A target minimum direct gap among crystals that contain sulfur

The aim is to find, among 11 crystals that contain sulfur, a crystal whose minimum direct gap is 1.71 eV within 0.10 eV. Each candidate is calculated in turn with BLYP in Quantum ESPRESSO. Geometries come from a prior relaxation with PBEsol.

The table gives the mean atomic mass, already known, for every candidate.

| candidate | structure | mean atomic mass (u) |
|---|---|---|
| CdS | wurtzite | 72 |
| CdS | P6_3mc | 72 |
| BiSbTe2S | Pm | 124 |
| Zn4TeSeS2 | P3m1 | 67 |
| ZrSO | P-4m2 | 46 |
| KLiH2S2 | P-4m2 | 19 |
| MgS | P6_3mc | 28 |
| Zr2SN2 | P6_3/mmc | 49 |
| Pb2TeS | R3m | 144 |
| Mn2SeS | R-3m | 55 |
| Mg4TeSeS2 | P3m1 | 46 |

Earlier results for crystals that contain sulfur link mean atomic mass and minimum direct gap: where the mean atomic mass is higher, the minimum direct gap is mostly smaller. This rule guides the search.

The first calculation, for BiSbTe2S, gives 0.35 eV. That lies below the target. Choosing a lower mean atomic mass leads to CdS (wurtzite), at 72 u, which gives 1.14 eV. A linear estimate puts the target near a mean atomic mass of 34 u, so MgS, the nearest remaining at 28 u, comes next. The result is 3.61 eV. The last two results, joined by a straight line, suggest a mean atomic mass of about 62 u. Among the remaining crystals, Zn4TeSeS2 at 67 u is closest. It gives 0.28 eV. By a straight line through the last two results, the target lies at a mean atomic mass of roughly 50 u. Next is Zr2SN2 (49 u), with a result of 1.74 eV. Its result matches the target of 1.71 eV within the tolerance, and the search stops after five runs.